Choice of the biaxial strain in the (0001) plane for a wanted density in WSe2 (P6_3/mmc)

The task is set for WSe2 (P6_3/mmc). At which biaxial strain in the (0001) plane does its density come to 10.044 g/cm³, within 0.020 g/cm³? Calculations with GFN1-xTB in tblite are used to answer this. Runs are possible only at -1, -0.5, 0, +0.5 and +1 %.

At +0.5 %, a first value of 9.950 g/cm³ is obtained.

0 % is chosen next. The reason is that the current value is too low and stretching a crystal usually lowers its density. The run at 0 % gives 10.036 g/cm³. The result is close enough to 10.044 g/cm³, and the search is complete.